The mean nearest-neighbour distance of La2Ga5In5Co (I-4m2) as the biaxial strain in the (100) plane is varied

Our question concerns La2Ga5In5Co (I-4m2): what biaxial strain in the (100) plane brings its mean nearest-neighbour distance to 2.7847 Å, give or take 0.0010 Å? To find out, we run PET-OMat-S calculations in UPET. For this task, the runs have been set up at -1, -0.5, 0, +0.5 and +1 % and at no other settings.

We begin with a run at 0 %, which gives 2.7789 Å. Our current result is too low, and we know that stretching a crystal usually moves its atoms apart. This tells us which side of the range to search, and the next run, with +1 %, gives 2.7916 Å. The linear estimate based on the last two runs is about +0.46 %. Since +0.5 % is the nearest setting we have, we run there and find 2.7853 Å. The result is within the accepted tolerance, so we can stop.

The table below lists every run described above, in the order in which it was carried out.

```
strain (%),mean nearest-neighbour distance (Å)
0,2.7789
1,2.7916
0.5,2.7853
```